The task is to find which of 12 crystals that contain tellurium has a minimum direct gap of 2.60 eV, within 0.09 eV. The minimum direct gap is calculated for one candidate at a time with vdW-DF-cx in SIESTA. Each candidate's mean atomic mass is available in advance and appears in the table below.

| candidate | structure | mean atomic mass (u) |
|---|---|---|
| MgZn3Te4 | P3m1 | 91.4 |
| Rb2TeCl6 | Fm-3m | 56.8 |
| Sc4GeTe7 | P-3m1 | 95.5 |
| GeSnTe2 | Cm | 111.6 |
| KLiTe | P4/nmm | 57.9 |
| Ga4TeSe3 | P3m1 | 80.4 |
| GeSnSb4Te8 | C2/m | 121.4 |
| Sc2SnTe4 | I-4m2 | 102.7 |
| CdTe | wurtzite | 120.0 |
| Cd4TeSe3 | Cm | 101.8 |
| GeSb2Te3Se | R3m | 111.1 |
| ZnCdTe2 | P3m1 | 108.2 |

The choice of candidate follows a trend from earlier results for crystals that contain tellurium: where the mean atomic mass is higher, the minimum direct gap is mostly smaller. The first candidate is CdTe, with a minimum direct gap of 0.82 eV. The result is too low, so the next candidate has a lower mean atomic mass: Ga4TeSe3, with 80.4 u. It gives 0.48 eV. For Ga4TeSe3, the result moved the wrong way. The mean atomic mass is therefore not the only factor, and the search continues. To raise the result, the search moves to a lower mean atomic mass, choosing Rb2TeCl6 (56.8 u). Its result is 2.62 eV. This crystal meets the target of 2.60 eV, found after three runs.